The ionisation energy is calculated with PBEsol in GPAW for one candidate at a time, until one of 15 films with (11-20) faces gives 3.773 eV within 0.090 eV.

The band gap of each candidate is known from earlier calculations and is listed below.

```
candidate         crystal structure                    film  band gap (eV)
CaZnCdSb2(11-20)               P3m1                   9.1 Å          0.713
MgTiBi2O6(11-20)                R-3                  11.3 Å          1.908
Ga5Sb3As2(11-20)                R3m                   8.4 Å          0.697
MgZn2CdO4(11-20)               P3m1                   6.6 Å          1.451
BaTlSiH(11-20)                 P3m1                  11.3 Å          0.342
LiAlS2(11-20)                  P3m1                   5.6 Å          2.845
Zn2AsI(11-20)                  P3m1                   6.2 Å          1.780
CdZnS2(11-20)                   R3m                   7.9 Å          1.980
SiGe2(11-20)                   P3m1         4.0 Å, H-capped          2.058
SrCd2SbAs(11-20)                  –  9 Å, As at the surface          0.449
Zn2TeS(11-20)                   R3m                   8.1 Å          1.862
AlInTeC(11-20)                  R3m                   3.6 Å          0.926
Ca2BrN(11-20)                  R-3m                   7.3 Å          1.268
LiZnSnAs2(11-20)                  –  8 Å, Zn at the surface          0.189
Hg2PBr(11-20)                   R3m                   8.6 Å          1.180
```

For films with (11-20) faces, earlier calculations indicate that the ionisation energy is mostly higher where the band gap is larger. Candidates are selected with this in mind.

For CaZnCdSb2(11-20), the first candidate, the ionisation energy comes out as 4.097 eV.

Since the value is too high, SrCd2SbAs(11-20) is calculated next for its smaller band gap of 0.449 eV. The result is 3.782 eV.

The crystal sought is thus identified after two runs.